# Biaxial strain in the (0001) plane and the mean nearest-neighbour distance of TaBrN (P-3m1)

The task for TaBrN (P-3m1) is to find the biaxial strain in the (0001) plane that brings its mean nearest-neighbour distance to 2.3331 Å, within 0.0010 Å, using PBE+D3(BJ) calculations in VASP 6.6.1. Only 0, +1.5, +3 and +4.5 % are available as settings for the runs.

First run at +1.5 %: 2.3451 Å. With the value too high and the fact that stretching a crystal usually moves its atoms apart, 0 % is the next setting to run. It yields 2.3328 Å.

Close enough to 2.3331 Å. Done after two runs. Between the runs, interpolation places the exact target of 2.3331 Å at about +0.04 %.